The question here is which of 11 crystals that contain zirconium reaches a formation energy of -2.947 eV/atom, within 0.100 eV/atom. Candidates are calculated one after the other with PBEsol, using VASP.

Below, the candidates are listed with their mean atomic mass, which did not need to be calculated for the search.

```
candidate           mean atomic mass (u)
ZrV2Si2 (I4/mmm)                    49.9
Zr3Ta2C5 (P-6m2)                    69.6
Zr2AuSbO6 (P4/mmm)                  59.7
ZrZnCu2Se4 (I-42m)                  74.9
BaZr2PbO6 (Amm2)                    62.3
Zr3HfO8 (C2/m)                      48.3
Zr3Ge3N8 (R-3m)                     43.1
Zr3VC4 (Pm-3m)                      46.6
ZrHf7Si8 (Pmmm)                     97.8
ZrPd5 (F-43m)                      103.9
MgZrHfO5 (Amm2)                     46.8
```

Earlier results for crystals that contain zirconium show that those with a higher mean atomic mass mostly have a higher formation energy. This guides the choice of candidates.

ZrPd5 is calculated first, with a result of -0.427 eV/atom. That is above the target. The next candidate therefore has a lower mean atomic mass: BaZr2PbO6, at 62.3 u, which gives -2.984 eV/atom. At -2.984 eV/atom, the value for BaZr2PbO6 is close enough to -2.947 eV/atom, and the search stops after two runs.